This example searches 11 crystals that contain lutetium for a bulk modulus of 77.7 GPa, within 6.0 GPa. Using VASP with PBE, we calculate the candidates one by one.

Each candidate's volume per atom has been calculated before, and the values are summarised below.

```json
[
  {"candidate": "La2LuYO6", "structure": "P3m1", "volume per atom (Å³)": 14.88},
  {"candidate": "LaLuSO2", "structure": "P3m1", "volume per atom (Å³)": 21.93},
  {"candidate": "LuAl2BiO6", "structure": "R3", "volume per atom (Å³)": 10.87},
  {"candidate": "LuInN2", "structure": "P4/mmm", "volume per atom (Å³)": 13.30},
  {"candidate": "LuScAl2O6", "structure": "P-3m1", "volume per atom (Å³)": 11.02},
  {"candidate": "LuTl3", "structure": "Cu3Au type", "volume per atom (Å³)": 26.89},
  {"candidate": "LuYO3", "structure": "R3c", "volume per atom (Å³)": 14.13},
  {"candidate": "LuAg", "structure": "CsCl type", "volume per atom (Å³)": 22.60},
  {"candidate": "LuY2ScO6", "structure": "R3", "volume per atom (Å³)": 13.64},
  {"candidate": "LuSc2AlO6", "structure": "R3", "volume per atom (Å³)": 11.44},
  {"candidate": "LuSc2N3", "structure": "Immm", "volume per atom (Å³)": 12.22}
]
```

The choice is guided by earlier results for crystals that contain lutetium. In these, a larger volume per atom mostly comes with a lower bulk modulus.

First we calculate LuInN2 and obtain 166.3 GPa. This is above the target. A larger volume per atom should help. LuAg has a volume per atom of 22.60 Å³, and its result is 73.8 GPa. Since the result lies within the tolerance of the target, this is the crystal we were searching for.